The question was which share of Ca replaced by Ag gave Ca (fcc) a lattice parameter a of 4.310 Å, within 0.070 Å. It was answered with calculations using PET-OMAD-S in UPET. The set of settings at which runs could be made was restricted to 0, 25, 75 and 100 %.

At 0 %, the first run gave 5.451 Å. A value that was too high came from the first run, which had used the setting at the end of the range. The search therefore continued with 25 % on the only side left, and this run gave 4.976 Å. A straight line through the last two runs reached the target at about 60 %. The nearest setting available was 75 %, which gave 4.283 Å. This was within the tolerance of the target, and the search ended after three runs.